## ZnCdF4 (Cmmm): adjusting the pressure to set the change in volume per atom

To find the pressure at which ZnCdF4 (Cmmm) has a change in volume per atom of -9.07 % (within 0.30 %), I ran PET-MAD-S 1.6+D3(BJ) calculations in UPET 0.3.1. Only 3, 6, 9 and 12 GPa are available as settings for the runs.

The first run, at 3 GPa, gives -2.69 %. The first result, taken at the outermost setting, exceeded the target. The search can only move one way from there, so 9 GPa followed, giving -7.09 %. Linearly, the last two runs point to about 11.7 GPa. The nearest setting is 12 GPa, and the calculation there gives -8.95 %. With -8.95 % at 12 GPa, the target of -9.07 % is met. The search took three runs.